### Identifying a crystal with a specified mean nearest-neighbour distance among crystals that contain tantalum

The question is which of 12 crystals that contain tantalum has a mean nearest-neighbour distance within 0.020 Å of 2.144 Å. PET-OMAD-S calculations in UPET 0.3.1 are done for one candidate at a time.

The following table gives the known mean atomic mass of every candidate.

\begin{tabular}{lr}
\hline
candidate & mean atomic mass (u) \\
\hline
TiTaN2 (P4/mmm) & 64.2 \\
Zr5TaC4 (P3m1) & 68.5 \\
TaSi7C8 (P3m1) & 29.6 \\
ZrTaN2 (C2/m) & 75.0 \\
TaC (P6\_3mc) & 96.5 \\
HfTa3Si8 (Amm2) & 78.8 \\
TaP (rock salt) & 106.0 \\
TaPdGe (P-62m) & 120.0 \\
TiTaW2 (P4/mmm) & 149.1 \\
Ta2VSi3C6 (P3m1) & 47.4 \\
TaBiO4 (Cmmm) & 75.7 \\
HfTaNb2N4 (P2/m) & 75.2 \\
\hline
\end{tabular}

For crystals that contain tantalum, earlier results indicate that the mean nearest-neighbour distance is mostly larger when the mean atomic mass is higher. This rule guided the next choice.

The first candidate is TaSi7C8, with a mean nearest-neighbour distance of 1.904 Å. Too low a value calls for a higher mean atomic mass. The next candidate, Zr5TaC4 with 68.5 u, gives 2.233 Å. From the last two results, a linear estimate gives roughly 58.0 u for the mean atomic mass. The candidate left that comes nearest is TiTaN2 (64.2 u). It gives 2.143 Å. With this result the search is complete: this crystal is the one required.